The aim here is to find the pressure at which NbS (NiAs type) attains a density of 6.750 g/cm³, to within 0.010 g/cm³. The density is computed with r2SCAN in GPAW 26.7.0. Calculations are available only at the following settings: 0, 2.5, 5 and 7.5 GPa.

We begin at 0 GPa, where the calculation yields 6.660 g/cm³.

The current value is too low, and the physics offers a clear guide here: pressure raises the density. Following this, the search turns to 5 GPa, where the value is 6.832 g/cm³.

A straight line through the last two runs reaches the target at about 2.6 GPa. The nearest available setting is 2.5 GPa, which gives 6.748 g/cm³.

This meets the target of 6.750 g/cm³ within the tolerance, which concludes the search after three runs.

Taken together, the runs described above are shown in the table that follows, in the order they were completed.

\begin{tabular}{lr}
\hline
pressure (GPa) & density (g/cm³) \\
\hline
0 & 6.660 \\
5 & 6.832 \\
2.5 & 6.748 \\
\hline
\end{tabular}